The target was a lattice parameter b of 4.474 Å for GeSn3O4 (C2/m), within 0.003 Å, reached by varying the pressure. The calculations used rev-vdW-DF2 in VASP 6.6.1. Runs were possible only at 0, 1.5, 3, 4.5 and 6 GPa.

Run 1 was made at 0 GPa and gave 4.519 Å. The last value came out too high. As pressure usually shortens the lattice parameters, the appropriate side was clear, and 1.5 GPa produced 4.502 Å. A straight line through the last two runs reached the target at about 4.0 GPa. The nearest available setting, 4.5 GPa, gave 4.473 Å. The run at 4.5 GPa gave 4.473 Å, which met the target of 4.474 Å. In total, three runs were made.